# Magnesium vacancies: screening for a target defect formation energy

This report follows a search among 12 magnesium vacancies. The target is a defect formation energy of 1.7 eV within 0.3 eV, and we calculate each candidate with MACE-MPA-0 in MACE. The following table collects the outward shift of the neighbours of the candidates from earlier calculations.

```
candidate   crystal structure                                                defect  mean outward shift of neighbours (Å)
MgAl2                   P-3m1                          Mg vacancy, cell of 26 atoms                                −0.041
MgCuP                    Pnma                          Mg vacancy, cell of 23 atoms                                −0.003
Mg2ZnHgO4                Amm2                          Mg vacancy, cell of 31 atoms                                 0.286
MgZn2Te3                   Cm            Mg vacancy (site 1 of 2), cell of 35 atoms                                −0.209
MgZnGe2O6                  R3                          Mg vacancy, cell of 39 atoms                                 0.069
Mg3ZnS4                  Cmmm            Mg vacancy (site 2 of 2), cell of 31 atoms                                 0.077
Mg3FeB8                  Cmmm            Mg vacancy (site 1 of 2), cell of 23 atoms                                 0.045
Mg10InAs                 Amm2            Mg vacancy (site 3 of 7), cell of 35 atoms                                −0.047
MgZn                 P6_3/mmc            Mg vacancy (6-fold site), cell of 35 atoms                                −0.162
Mg4SiGeO8                P3m1            Mg vacancy (site 2 of 2), cell of 27 atoms                                 0.076
MgCdSiSnO6                 R3                          Mg vacancy, cell of 69 atoms                                 0.138
Mg2Sn                   P-62m  Mg vacancy (next to 8 Mg and 4 Sn), cell of 35 atoms                                −0.047
```

For magnesium vacancies, earlier results show that the defect formation energy mostly rises with the outward shift of the neighbours, with a larger outward shift of the neighbours giving a higher defect formation energy. This steers the search.

First we calculate the Mg vacancy in Mg2ZnHgO4 and obtain 6.4 eV. We are above the target and move to a smaller outward shift of the neighbours: the Mg vacancy in Mg3ZnS4, at 0.077 Å, yields 4.6 eV. Too high. We therefore turn to the Mg vacancy in MgAl2, whose outward shift of the neighbours is smaller at −0.041 Å, and obtain 0.7 eV. A linear estimate from the last two results suggests an outward shift of the neighbours of roughly −0.011 Å. The closest remaining candidate is the Mg vacancy in MgCuP, with −0.003 Å, whose calculation yielded 1.3 eV. By linear estimate from the last two results, the target lies near an outward shift of the neighbours of 0.022 Å. The closest remaining candidate, the Mg vacancy in Mg3FeB8 at 0.045 Å, gives 1.7 eV. This crystal meets the criterion, and the search closes.